Tuning the mean nearest-neighbour distance of HfTa2NbO8 (Imm2) by varying the strain along [010] under uniaxial stress

In this example, the strain along [010] under uniaxial stress is sought at which the mean nearest-neighbour distance of HfTa2NbO8 (Imm2) reaches 2.033 Å, within 0.001 Å. The question is answered by calculations with MACE-MPA-0 in MACE. It should be kept in mind that runs are possible at -3, -2, -1 and 0 % and at no other settings.

The first run is made at −3 %, and a value of 2.025 Å is obtained. A value that is too low has been obtained. As stretching a crystal usually moves its atoms apart, the next run is made at −1 %. This run yields 2.032 Å. The result is close enough to the target, 2.033 Å, and no further runs are needed. In total, two runs were made.